Target: a strain normal to the plane of 0.62 % for Ni4CuAgSn2 (R-3m), tolerance 0.10 %. Variable: biaxial strain in the (0001) plane. Calculations: PBE in VASP. The set of permitted settings is -1.6, -0.8, +0.8 and +1.6 %. Runs outside this set are not possible.

The first run, at +0.8 %, gives -0.59 %. Value so far: too low. Known behaviour: a crystal that is stretched in a plane usually gets thinner across it. Next setting: -1.6 %, result 1.43 %. From a straight line through the two latest results, the target falls at roughly -0.64 %. The closest available setting is -0.8 %. It yields 0.67 %. This is within tolerance of the target, and the search ends.